The goal is the biaxial strain in the (10-10) plane at which BaAgAs (P6_3/mmc) has a density of 6.815 g/cm³, to within 0.030 g/cm³. Each run uses PBEsol in ABINIT. The available settings are -3, -1.5, 0, +1.5 and +3 %. No others can be computed.

The first run, at -1.5 %, gives 6.724 g/cm³.

The value so far is too low. Since stretching a crystal usually lowers its density, the next setting is -3 %. It gives 6.870 g/cm³. No available setting works. The results for -3 % and -1.5 % straddle the target of 6.815 g/cm³, yet neither is within the tolerance. We report -3 %, which gives 6.870 g/cm³. A linear estimate places the target at about -2.4 %.